Finding the pressure that gives RbLaCuO3 (Imm2) a chosen lattice parameter c

We want to find the pressure at which RbLaCuO3 (Imm2) has a lattice parameter c of 12.242 Å, give or take 0.006 Å. To do so, we run calculations with PBEsol in VASP 6.6.1. The calculations can only be carried out at a fixed set of settings, namely 0, 2, 4, 6 and 8 GPa.

A first calculation at 0 GPa yields 12.303 Å. It is known that pressure usually shortens the lattice parameters. Because the result obtained so far is too high, the next run uses 2 GPa, and it yields 12.272 Å. A straight line through the last two runs reaches the target at about 3.9 GPa. The nearest available setting is 4 GPa, which gives 12.242 Å. This is close enough to the target of 12.242 Å, so the search stops after three runs.

The table below lists every run described above, in the order in which it was carried out.

```
pressure (GPa)   c (Å)
0               12.303
2               12.272
4               12.242
```